This search finds the biaxial strain in the (010) plane that brings the maximum zone-centre phonon frequency without LO shift of Ga3Sb2P (Imm2) to 355.6 cm⁻¹, with a tolerance of 0.7 cm⁻¹. All runs were done with PBEsol in VASP. For this question, the choice is limited to -3.6, -2.4, -1.2 and 0 %, since those are the only settings at which runs are possible.

At 0 %, the result is 346.3 cm⁻¹. We began at the edge of the range of settings, and the value fell short. The search can only continue on the remaining side, and the next candidate is -2.4 %, giving 355.9 cm⁻¹. That meets the target within the tolerance, which ends the search after two runs. Exactly 355.6 cm⁻¹ corresponds, by interpolation between the runs, to about -2.33 %.